The aim here is to find the share of Cu replaced by Ni for which CoCu4 (C2/m) has a lattice parameter a of 8.448 Å, within 0.001 Å, using EAM calculations in LAMMPS. Runs are limited to 0, 4.17, 8.33 and 12.5 %, and no intermediate settings are available.

Starting at 12.5 %, we obtain 8.437 Å.

A value that is too low at the outermost setting leaves only one direction for the search. The next run therefore used 8.33 %, and the value obtained was 8.443 Å.

The last two results define a straight line that meets the target at about 4.9 %. At 4.17 %, the nearest setting available, the value is 8.448 Å.

This lies within the tolerance, and the search is complete after three runs in total.